Adjustment of the volume per atom of KNi2Se2 (I4/mmm) by variation of biaxial strain in the (001) plane

The aim is to find the biaxial strain in the (001) plane at which the volume per atom of KNi2Se2 (I4/mmm) reaches 19.655 Å³, within 0.020 Å³. This is determined by calculations with AM05 in VASP. The runs are restricted to the settings -2, -1, 0, +1 and +2 %.

An initial calculation at -1 % resulted in 19.433 Å³. It is known that stretching a crystal usually gives it more volume. Because the current value is too low, 0 % was chosen next, and it yielded 19.549 Å³. From a straight line through the last two points, the target is expected at approximately +0.9 %, so the nearest available setting, +1 %, was used next, giving 19.669 Å³. The target of 19.655 Å³ is thereby met within the tolerance, and the search was stopped.

The following table collects every run described in this section, ordered as they were made.

| strain (%) | volume per atom (Å³) |
|---|---|
| -1 | 19.433 |
| 0 | 19.549 |
| 1 | 19.669 |